The biaxial strain in the (001) plane at which the density of Li2SiO3 (Cmc2_1) reaches 2.508 g/cm³, within 0.007 g/cm³, is sought. It is determined by calculations with rigid-ion Morse in LAMMPS 22 Jul 2025. Calculations are available only at the settings -3.6, -2.4, -1.2 and 0 %.

The initial run is carried out at −1.2 % and gives 2.522 g/cm³. Because stretching a crystal usually lowers its density, a value that is too high indicates on which side the search should continue. Accordingly, 0 % is tried next, and 2.486 g/cm³ is obtained. The results for −1.2 % and 0 %, two adjacent settings, bracket the target of 2.508 g/cm³, yet neither lies within the tolerance, so no setting can be given. Of the two, −1.2 % comes closest, with 2.522 g/cm³. The target is reached at about −0.7 % when a straight line is drawn between the two results.